Calculations with PBE in CP2K were used to locate the biaxial strain in the (100) plane at which the mean nearest-neighbour distance of HfNbPb2O6 (P4/mmm) came to 2.2220 Å, within 0.0006 Å. Only the settings 0, +0.75, +1.5 and +2.25 % were available for the calculations.

The first run, at 0 %, gave 2.2169 Å. Because stretching a crystal usually moves its atoms apart and the last result was too low, the search proceeded to +1.5 %. This run gave 2.2252 Å. A linear estimate from the last two runs placed the target near +0.92 %. The run at +0.75 %, the closest available setting, yielded 2.2221 Å. The target of 2.2220 Å was thus met within the tolerance, and no further runs were made.